Task: among 12 crystals with the Heusler structure, identify one whose density is 10.456 g/cm³ to within 0.100 g/cm³. The density is obtained with PBEsol calculations in VASP, one crystal at a time. For every candidate the mean atomic mass is known in advance:

```
candidate	mean atomic mass (u)
TiAlPd2	72
TiZnPd2	82
LiSc2Pt	73
AlRuMo2	80
NbAlCu2	62
CsNa2Sb	75
LiTiPd2	67
BeCo2Ge	50
LiSnPb2	135
CuPt2Pb	165
YInCu2	83
ZrRu2Sn	103
```

For crystals with the Heusler structure, earlier results show the density is mostly higher where the mean atomic mass is higher. That points the way.

The first candidate is CuPt2Pb. Its density comes out at 16.832 g/cm³. The result is too high, so a crystal with a lower mean atomic mass comes next: ZrRu2Sn, with a mean atomic mass of 103 u. It gives 10.454 g/cm³. This is the crystal we were looking for, so the search ends here.